Finding a target longitudinal speed of sound among crystals of space group Cmmm

This part of the data set asks which of 10 crystals of space group Cmmm has a longitudinal speed of sound of 5.413 km/s, within 0.100 km/s. The longitudinal speed of sound is calculated for one candidate at a time with PET-OMat-S in UPET.

The table below lists the mean atomic mass of each candidate, which was known before the search began.

```
candidate	mean atomic mass (u)
Fe9Pt2Ge	80
ScInN2	47
Co2PdPt	105
NbV3O8	31
TaRuO4	58
Al4CuAg	47
CrNi5	58
Ta3NbC4	85
Al4NiCuIr2	77
CaAgPt4	155
```

Among crystals of space group Cmmm, earlier results suggest that the longitudinal speed of sound mostly falls as the mean atomic mass rises. The search uses this to choose the next candidate.

The search begins with ScInN2, which gives 7.053 km/s. Too high, so the next choice is Fe9Pt2Ge, whose mean atomic mass is higher (80 u). The result is 4.085 km/s. That is below the target. The next candidate therefore has a lower mean atomic mass: TaRuO4, at 58 u, which gives 6.136 km/s. That is above the target. The next candidate therefore has a higher mean atomic mass: Al4NiCuIr2, at 77 u, which gives 5.375 km/s. This crystal meets the target of 5.413 km/s, which ends the search.